Calculations with LDA in GPAW are made for one candidate at a time to find which of 14 crystals that contain titanium has a density of 5.367 g/cm³ to within 0.200 g/cm³. The table below gives the mean atomic mass of every candidate, known in advance.

```
candidate	mean atomic mass (u)
ZrTiN2 (P-6m2)	41.78
TiVGe2 (Pmm2)	61.02
Ti4O (Pm-3m)	41.49
Hf3TiO8 (P-4m2)	59.28
TiNbO4 (P-42_1m)	34.13
CaTi2PbO6 (I-42m)	43.90
TiTaNb2 (Heusler)	103.66
BaTiO3 (R3m)	46.64
LuTiRu2 (Heusler)	106.24
TiS2 (P6_3mc)	37.33
TiNbMn4 (P6_3mc)	60.09
La2ScTiO6 (P4/mmm)	46.66
TiInCu2 (Heusler)	72.44
Ti2AlB6 (R-3m)	20.84
```

Earlier results for crystals that contain titanium show that those with a higher mean atomic mass mostly have a higher density. This guides the choice of candidates.

Run 1: LuTiRu2, 11.465 g/cm³. Above target. The next candidate, ZrTiN2, has a lower mean atomic mass of 41.78 u and returns 6.745 g/cm³. A straight line through the last two results puts the target at a mean atomic mass of about 22.96 u. Of the remaining candidates, Ti2AlB6 (20.84 u) is nearest. It gives 4.235 g/cm³. Linear estimate from the last two points: mean atomic mass about 30.28 u. The closest remaining candidate is TiNbO4, at 34.13 u, which yields 5.276 g/cm³. The value agrees with 5.367 g/cm³ within tolerance, which identifies this crystal as the one being searched for.